**Finding the biaxial strain in the (10-10) plane at which Co2NiCu (R3m) reaches a given density**

At which biaxial strain in the (10-10) plane does Co2NiCu (R3m) have a density of 9.14 g/cm³, within 0.01 g/cm³? The calculations below, done with PBEsol in VASP, answer this. We can only run the calculations at 0, +0.8, +1.6 and +2.4 %.

The first setting is 0 %. The result is 9.42 g/cm³. The value so far is too high. Since stretching a crystal usually lowers its density, the next run was +1.6 %, which gave 9.23 g/cm³. The last two runs give a linear estimate of about +2.36 %. The next run is at +2.4 %, the nearest setting, and gives 9.14 g/cm³. That is within the tolerance of the target, so the search ends here.